## Search over biaxial strain in the (001) plane for a chosen phonon-limited resistivity at 300 K of MoSi2 (I4/mmm)

The phonon-limited resistivity at 300 K of MoSi2 (I4/mmm) depends on the biaxial strain in the (001) plane. The aim is a value of 13.39 μΩ cm, within 0.10 μΩ cm. The runs use r2SCAN in the unnamed plane-wave code. Calculations are available only at -2.4, -1.2, 0 and +1.2 %.

The starting point is 0 %. There the value is 14.32 μΩ cm.

The target is lower than this. To learn which way to go, a second run is made at -2.4 %. It yields 12.54 μΩ cm.

A straight line through the last two runs reaches the target at about -1.3 %. The nearest available setting is -1.2 %. It gives 13.32 μΩ cm.

The target of 13.39 μΩ cm is reached within the tolerance. The search ends after three runs.